## The shear strain between [0001] and [11-20] at which B6As (R-3m) attains a prescribed band gap

The band gap of B6As (R-3m) is to be brought to 3.316 eV, within 0.007 eV, by choosing the shear strain between [0001] and [11-20]. Calculations use HSE06@PBE in GPAW 26.7.0. Structure relaxation had been done separately with PBEsol. Only the settings 0, +0.75, +1.5 and +2.25 % are available for calculation.

A first calculation at 0 % gives 3.417 eV.
At the starting setting, which lies at one end of the range, the value came out too high. All remaining candidates lie on one side of this setting. Of these, +1.5 % was run next. Its result is 3.318 eV.
The target is met within the tolerance. The search ends with this run.